# Adjusting strain along [001] under uniaxial stress to reach a chosen volume per atom in WO3 (Pbcn)

For WO3 (Pbcn), the volume per atom depends on the strain along [001] under uniaxial stress. Runs with HSE06 in the unnamed code find the strain along [001] under uniaxial stress that gives 13.815 Å³, within 0.008 Å³. Runs are possible only at 0, +1.2, +2.4 and +3.6 %.

At +3.6 %, the first run gives 13.990 Å³. The value is too high. We know that stretching a crystal usually gives it more volume. So we move to +2.4 %. The result is 13.899 Å³. The last two runs define a straight line. It meets the target near +1.3 %. The closest setting is +1.2 %, which gives 13.832 Å³. The last step went the right way, but not far enough. The next run is at 0 %. It gives 13.790 Å³. Between 0 % and +1.2 % there is no further setting. The target 13.815 Å³ lies between their results. Neither is within the tolerance. We report +1.2 % as the closest, with 13.832 Å³. A straight line through the two results gives about +0.7 %.

Below is the full list of runs, in the order they were carried out.

```
strain (%),volume per atom (Å³)
3.6,13.990
2.4,13.899
1.2,13.832
0,13.790
```